# The strain along [1-100] under uniaxial stress required for a chosen volume per atom in Li3Ag3Sn2 (R3m)

We wish to determine the strain along [1-100] under uniaxial stress for which Li3Ag3Sn2 (R3m) has a volume per atom of 18.169 Å³, allowing a tolerance of 0.020 Å³. Each trial is a calculation with CHGNet 0.3.0, carried out in the chgnet package. Only the settings -1, -0.5, 0, +0.5 and +1 % may be used for runs. Intermediate values are not accessible.

Starting at 0 %, we obtain 18.356 Å³. This value is too high. One run alone cannot show which way to go, so we next calculate at -0.5 %, with the result 18.535 Å³. Drawing a straight line through the two most recent points, we expect the target at roughly +0.52 %. The closest setting we can use is +0.5 %. It gives 18.246 Å³. A linear estimate from the last two results places the target near +0.77 %. We therefore run at +1 %, the nearest setting available, and obtain 18.172 Å³. The result therefore meets the target within the tolerance. In total, four runs were needed.